For PtWSe2S2 (C2/m), I'm looking for the pressure that gives a volume per atom of 20.066 Å³ ± 0.060 Å³, using rVV10 in the unnamed code. The settings we could run are 0, 1, 2 and 3 GPa. Nothing in between was computed.

First run at 0 GPa: 21.324 Å³. Pressure lowers the volume per atom. Given that the value is too high, 1 GPa is the sensible next setting, and it gives 20.826 Å³. The last step went the right way but not far enough, so next is 2 GPa, further on. It gives 20.422 Å³. A straight line through the last two runs reaches the target at about 2.9 GPa. The nearest available setting is 3 GPa, which gives 20.080 Å³. That meets the target of 20.066 Å³ within the tolerance. The search is finished.